## Tuning the change in volume per atom of K2S (antifluorite) by pressure

For K2S (antifluorite), I need the pressure that brings the change in volume per atom to −8.3 %, within 0.7 %. The runs use PBE in GPAW. Runs are possible at 2, 4, 6 and 8 GPa only.

At 6 GPa the result is −18.5 %. The value is too low, and one run gives no direction. Second run at 8 GPa: −21.9 %.

The step went the wrong way. At 4 GPa, on the other side, I get −14.1 %. The last two points, joined by a straight line, put the target near 1.0 GPa. Closest available: 2 GPa. It gives −8.4 %. This result is within the tolerance, so no further runs are needed.